## A search among crystals with the half-Heusler structure that contain bismuth for a prescribed formation energy

Among 9 crystals with the half-Heusler structure that contain bismuth, one with a formation energy within 0.0200 eV/atom of -0.2862 eV/atom is sought. Calculations are performed with PET-OMat-S in UPET 0.3.1 for a single candidate at a time. Earlier calculations provide the volume per atom for every candidate, as given in the following table.

```
candidate	volume per atom (Å³)
ZrCoBi	20.143
TmNiBi	22.133
HfCoBi	19.829
CePdBi	26.936
CeCuBi	25.936
CaCuBi	25.102
MgNiBi	20.444
TiCoBi	18.292
NbFeBi	18.841
```

Among crystals with the half-Heusler structure that contain bismuth, a larger volume per atom has in earlier results mostly gone with a lower formation energy, and the selection is guided accordingly. The first calculation, for CaCuBi, gives -0.4620 eV/atom. This is too low, so a crystal with a smaller volume per atom is taken next. The choice is TmNiBi, with a volume per atom of 22.133 Å³, and it gives -0.6413 eV/atom. Contrary to expectation, the result for TmNiBi moves away from the target. Since the volume per atom does not account for everything, the search is continued. Since the result is too low, the search moves to a smaller volume per atom. The candidate TiCoBi, whose volume per atom is 18.292 Å³, gives -0.2871 eV/atom. The search among the crystals is therefore complete, with this crystal meeting the target of -0.2862 eV/atom.